## The volume per atom of Mg2NF (I4_1/amd) as a function of biaxial strain in the (110) plane

This search seeks the biaxial strain in the (110) plane for which Mg2NF (I4_1/amd) has a volume per atom of 11.106 Å³, with a tolerance of 0.040 Å³. Each run is a PET-OMat-S calculation performed in UPET. Calculations are available only at the following settings: -2, -1, 0, +1 and +2 %.

The initial setting is 0 %. This gives 11.304 Å³. The result up to this point is too high. Given that stretching a crystal usually gives it more volume, the setting -2 % is examined next. It gives 10.943 Å³.

A linear estimate from the two latest runs gives approximately -1.1 %. The nearest available setting is -1 %, where the result is 11.123 Å³. This value satisfies the tolerance, and the search therefore ends.